The lattice parameter c of Mo3GeSnC3 (P3m1) was to be brought to 11.616 Å, within 0.030 Å, by choosing the pressure. Each run used PBE in VASP 6.6.1. Runs were possible only at 0, 5, 10 and 20 GPa.

The search started at 0 GPa, which gave 11.945 Å. It is known that pressure usually shortens the lattice parameters. Because the current value was too high, 10 GPa was chosen next. It gave 11.518 Å. Results at 0 GPa and 10 GPa lay above and below the target, so 5 GPa was chosen next, giving 11.676 Å. No setting met the tolerance. The target of 11.616 Å lay between the results for 5 GPa and 10 GPa, two neighbouring settings, but neither result came within the tolerance. The closest was 5 GPa, at 11.676 Å. A linear interpolation between the two results reached the target at about 6.9 GPa.

All runs described above are listed below in the order in which they were made.

```
pressure (GPa)	c (Å)
0	11.945
10	11.518
5	11.676
```